Finding the biaxial strain in the (001) plane that gives Si3GeO8 (C2/m) a chosen minimum direct gap

We want the minimum direct gap of Si3GeO8 (C2/m) to come to 3.64 eV, within 0.01 eV, and ask which biaxial strain in the (001) plane achieves this. The answer comes from PBE calculations in CP2K. The atomic positions and cell shapes come from an earlier relaxation with PBEsol. We can carry out runs at -0.5, 0, +0.5 and +1 % and at no other settings.

At 0 %, the starting point, the result is 3.73 eV. We are above the target, and one run cannot show the way. A second run, at +1 %, gives 3.55 eV.

Drawing a straight line through the last two results, we expect the target at roughly +0.50 %. We run at +0.5 %, the closest available setting, and obtain 3.64 eV. The search is finished, since this value is close enough to 3.64 eV. It took three runs.